We now use the unnamed code and r2SCAN to find out at what biaxial strain in the (0001) plane the band gap of GaInO3 (P6_3/mmc) comes to 2.38 eV, allowing a tolerance of 0.02 eV. You cannot pick any setting you like, though. A run can be carried out at -1.6, -0.8, 0, +0.8 and +1.6 % only.

We begin at 0 %, which gives 2.22 eV. That is too low, and a single run cannot tell us which way to go, so we make a second run at -1.6 %. It gives 2.38 eV. That is close enough to the target of 2.38 eV, and we can stop.